# Which of the crystals of space group P1 reaches the target band gap

We ask which of 11 crystals of space group P1 has a band gap of 1.14 eV, within 0.07 eV, and calculate the band gap one candidate at a time with PBEsol in VASP. From earlier calculations, the formation energy of each candidate is known:

```
candidate        formation energy (eV/atom)
Si2AsP3O14                          -2.1678
Na8GeSnO6                           -1.4588
Li4Al2Ga2Te5Se3                     -0.7478
Pt8SeS7                             -0.4170
Li6Sb2Se3S3                         -0.8921
ZnCd5W2N8                           -0.0782
AuPtGe7Sn                           -0.0537
In2CdSe3S                           -0.5466
Al2Ga4PN5                           -0.6897
ZnBe2Cd3Te6                         -0.3442
Zn3Hg3Se2S4                         -0.4495
```

The search draws on earlier results for crystals of space group P1, in which the band gap is mostly smaller where the formation energy is higher.

Our first calculation, on AuPtGe7Sn, returns 0.00 eV.

The value falls short, so we move to Li4Al2Ga2Te5Se3, with a lower formation energy of -0.7478 eV/atom. It returns 1.85 eV.

A linear estimate from the last two results suggests a formation energy of about -0.4814 eV/atom. Among those left, Zn3Hg3Se2S4 is nearest, at -0.4495 eV/atom. Its result is 0.18 eV.

From a linear estimate, the target lies at a formation energy of about -0.6210 eV/atom. Among the candidates left, Al2Ga4PN5 is closest with -0.6897 eV/atom, giving 1.35 eV.

A linear estimate from the last two results suggests a formation energy of about -0.6466 eV/atom. Among those left, In2CdSe3S is closest with -0.5466 eV/atom. Its result is 0.97 eV.

The screening stops at this point. For the target of 1.14 eV, the results so far and the guiding rule call for a formation energy between -0.6897 eV/atom and -0.5466 eV/atom. None of the candidates still untried lies in that interval. Of the crystals computed, In2CdSe3S comes closest, with 0.97 eV.